Which strain along [100] under uniaxial stress gives SnO2 (rutile) a transverse strain of -0.606 % within 0.060 %? Runs with PBEsol in GPAW answer this. Only the settings -1.5, -0.75, +0.75 and +1.5 % are available for runs.

First run at -0.75 % gives 0.287 %. Current value: too high. Because a crystal that is stretched in one direction usually shrinks across it, the search moves to +0.75 % and obtains -0.296 %. The last two runs, joined by a straight line, put the target near +1.55 %. At +1.5 %, the closest setting available: -0.566 %. That matches -0.606 % within tolerance, and the search stops here, after three runs.